Target: a formation energy of -0.7089 eV/atom, within 0.0300 eV/atom. Candidates: 8 crystals of space group Pmm2 that contain nitrogen. Method: rVV10 in the unnamed code, one candidate per run.

Each candidate has a volume per atom from earlier calculations. These are listed below.

```
candidate  volume per atom (Å³)
GaB3Sb2N2                  16.0
Ga2B2AsN3                  14.8
GaB3As2N2                  14.7
TaVCN                      10.4
GaB3P2N2                   14.0
Al2B2AsN3                  14.4
TaNbCN                     11.5
AlGaB2N4                   11.3
```

Previous results on crystals of space group Pmm2 that contain nitrogen indicate that the formation energy is mostly higher when the volume per atom is larger. This trend directs the search.

The first candidate is Ga2B2AsN3. Its formation energy comes out as 0.0522 eV/atom. The result exceeds the target. Next comes AlGaB2N4, whose volume per atom is smaller at 11.3 Å³. Result: -0.6938 eV/atom. With this result inside the tolerance, the crystal is identified and the search is complete after two runs.